We look for the pressure at which Re (hcp) has a density of 23.01 g/cm³, within 0.20 g/cm³. All runs use PBE in the unnamed plane-wave code. At present, runs can be done only at -2, -1, 0, 7, 30, 50 and 100 GPa.

At 0 GPa, the first run gives 20.68 g/cm³. So far the result is too low, and pressure raises the density. The search therefore moves to 7 GPa, giving 21.07 g/cm³. The last two runs, joined by a straight line, point to about 41.8 GPa. The nearest setting available is 50 GPa, which gives 23.05 g/cm³. This is within tolerance of the target, so the search ends.